To find which of 11 crystals of space group P4mm reaches a net spin moment per atom of 0.549 μB within 0.040 μB, calculations with PBE in GPAW are made candidate by candidate. Prior to the calculations, PBEsol was used to relax the crystal structures.

The table below summarises the density of states near the Fermi level of the candidates, known from earlier calculations.

```
candidate    DOS within 0.2 eV of the Fermi level (states/eV per atom)
Mn2Cu2SbAs                                                         0.4
Mg2Fe3Co3C2                                                        0.7
BaYCrCuO5                                                          0.3
Mn2Au2SbAs                                                         0.5
BaYFeCuO5                                                          0.2
BaYMnCuO5                                                          0.2
Mn3Ru3Sn2                                                          1.0
PtRuSiGe                                                           0.6
Fe3PdPt                                                            0.7
Na2Mn2CS                                                           0.6
Cd2Fe3Co3C2                                                        0.8
```

Since earlier results for crystals of space group P4mm show a higher density of states near the Fermi level mostly going with a larger net spin moment per atom, the candidates are chosen accordingly.

The first candidate is BaYCrCuO5, and its net spin moment per atom comes out as 0.306 μB. Next, because the value is too low, comes Mn2Au2SbAs, whose density of states near the Fermi level of 0.5 states/eV per atom is higher. Its result is 0.053 μB. Against expectation, Mn2Au2SbAs led away from the target, so factors besides the density of states near the Fermi level matter. The search continues nonetheless. Since the result is too low, the next candidate has a higher density of states near the Fermi level. This is Mg2Fe3Co3C2, at 0.7 states/eV per atom, and it gives 0.508 μB. Too low a result calls for a higher density of states near the Fermi level, and Cd2Fe3Co3C2, with 0.8 states/eV per atom, gives 0.547 μB. Since this is within the tolerance of the target value, this crystal is the one that was looked for, found after four runs.